The aim was to identify which of 8 crystals of space group I-4m2 that contain phosphorus had an elastic constant C13 of 55.12 GPa within 0.50 GPa. Candidates were calculated one after the other with PET-MAD-S 1.6 in UPET 0.3.1. The following table lists the candidates together with their formation energy, taken from earlier calculations.

| candidate | formation energy (eV/atom) |
|---|---|
| Al3AsP2 | -0.69 |
| AlGa2SbP2 | -0.44 |
| AlIn2SbP2 | -0.37 |
| Ga2InBi2P | -0.07 |
| In5SbAs2P2 | -0.33 |
| Al3As2P | -0.65 |
| Ga2InSb2P | -0.23 |
| Al5As4P | -0.64 |

Previous results on crystals of space group I-4m2 that contain phosphorus showed the formation energy and the elastic constant C13 mostly moving in opposite directions, those with a higher formation energy having a lower elastic constant C13. This guided the search.

The search started with Ga2InSb2P and obtained 39.40 GPa. This result was too low, so a crystal with a lower formation energy was taken next: Al3AsP2, with -0.69 eV/atom, gave 54.85 GPa. This value fell within the tolerance, so the crystal was accepted and the search was concluded.